### Screening of films that contain calcium for a given ionisation energy

We ask which of 11 films that contain calcium has an ionisation energy of 7.201 eV, within 0.200 eV. We compute the ionisation energy for one candidate at a time with r2SCAN in VASP. Previous calculations provide the band gap for all candidates. The table below collects them.

```
candidate,crystal structure,film,band gap (eV)
CaWO4(101),I4_1/a,4.7 Å,5.4
CaCu2O3(100),Pmmn,8.1 Å,0.5
CaBr2(001),rutile,4.4 Å,5.5
CaCd2C3N6(010),C2/m,16.0 Å,2.9
CaBrCl(110),P2/m,7.1 Å,5.2
Ca2PI(11-20),R-3m,17.2 Å,1.7
Ca2SF2(10-11),P-3m1,9.0 Å,1.5
CaBe2As2(11-20),P-3m1,7.7 Å,1.7
CaMg2Sb2(10-11),P-3m1,10.6 Å,1.3
Ca2PbO4(010),Pbam,14.6 Å,2.0
Ca2AuBi(110),Heusler,5.3 Å,0.4
```

In earlier results for films that contain calcium, a larger band gap usually accompanies a higher ionisation energy. Candidates are chosen with this in mind.

We start with CaCd2C3N6(010), which gives 5.400 eV. This falls short of the target. The next candidate has a larger band gap. We choose CaBrCl(110), with 5.2 eV, which yields 7.322 eV. With this result inside the tolerance, the search identifies this crystal and stops.